We want to find the biaxial strain in the (001) plane at which GaFe3 (Cu3Au type) has an in-plane stress of 0.669 GPa, give or take 0.200 GPa. To get there, we run PBEsol in GPAW 26.7.0. The runs are limited to -1.5, -0.75, +0.75 and +1.5 %, with nothing in between.

The first run, at +1.5 %, gives 1.063 GPa. We know that more stretching needs more tensile stress. With the current value too high, the sensible next step is +0.75 %, and that gives 0.586 GPa. This result meets the target within the tolerance, and with two runs made, we're finished. To hit 0.669 GPa exactly, interpolation between the runs suggests about +0.881 %.